The question here is at which pressure the density of states near the Fermi level of Co (fcc) reaches 1.17 states/eV per atom, within 0.01 states/eV per atom, and we answer it with PBE calculations in VASP 6.6.1. Runs are only possible at the following settings: 0, 5, 10 and 20 GPa.

At 0 GPa, the first calculation yields 1.19 states/eV per atom.

Since the extreme setting we began with gave a value that was too high, the search could only proceed in one direction. Running 5 GPa next gave 1.17 states/eV per atom. That is close enough to the target of 1.17 states/eV per atom, and no further runs are needed.